Task: find the biaxial strain in the (110) plane at which the mean nearest-neighbour distance of BaMoO3 (cubic perovskite) reaches 2.1663 Å, within 0.0020 Å. Calculations use vdW-DF-C09 in SIESTA. Runs can only be made at the following settings: -2, -1, 0, +1 and +2 %.

The first run, at 0 %, gives 2.1804 Å. The result so far is too high, and stretching a crystal usually moves its atoms apart. On that basis the search continues with −1 %, which returns 2.1662 Å. This is within tolerance of the target, and the search ends.